Which of the 17 crystals of space group Imm2 has a maximum zone-centre phonon frequency without LO shift of 804 cm⁻¹, within 20 cm⁻¹? We calculate the maximum zone-centre phonon frequency without LO shift of one candidate after another with SevenNet-l3i5 in SevenNet. From earlier calculations, the bulk modulus of each candidate is already known, and the values are listed below.

```json
[
  {"candidate": "ZrHfTiN3", "bulk modulus (GPa)": 251},
  {"candidate": "ZrHfCrN3", "bulk modulus (GPa)": 219},
  {"candidate": "Si3Ge7", "bulk modulus (GPa)": 75},
  {"candidate": "AlIn2P2N", "bulk modulus (GPa)": 82},
  {"candidate": "Fe3NiB4", "bulk modulus (GPa)": 152},
  {"candidate": "NiRu5Si3Ge3", "bulk modulus (GPa)": 242},
  {"candidate": "ZnCdHgS3", "bulk modulus (GPa)": 56},
  {"candidate": "Zn2CuO3", "bulk modulus (GPa)": 124},
  {"candidate": "Zn3TeSe2", "bulk modulus (GPa)": 52},
  {"candidate": "Al2Ga2InP5", "bulk modulus (GPa)": 71},
  {"candidate": "ScAlGaN3", "bulk modulus (GPa)": 215},
  {"candidate": "CoNiPt", "bulk modulus (GPa)": 232},
  {"candidate": "Zn5TeSe3S", "bulk modulus (GPa)": 57},
  {"candidate": "MoSnTe2S2", "bulk modulus (GPa)": 16},
  {"candidate": "MoSi2C3", "bulk modulus (GPa)": 252},
  {"candidate": "Mg5TeSe2S2", "bulk modulus (GPa)": 45},
  {"candidate": "TiCoNiSi6", "bulk modulus (GPa)": 136}
]
```

Since earlier results for crystals of space group Imm2 show that a higher bulk modulus mostly comes with a higher maximum zone-centre phonon frequency without LO shift, we choose the next candidate with this in mind.

1. For the first candidate, ZnCdHgS3, the calculation gives 281 cm⁻¹.
2. Since the result is below the target, we turn to a crystal with a higher bulk modulus, namely MoSi2C3 (252 GPa). It gives 792 cm⁻¹.

We have therefore found the crystal in question and can stop here.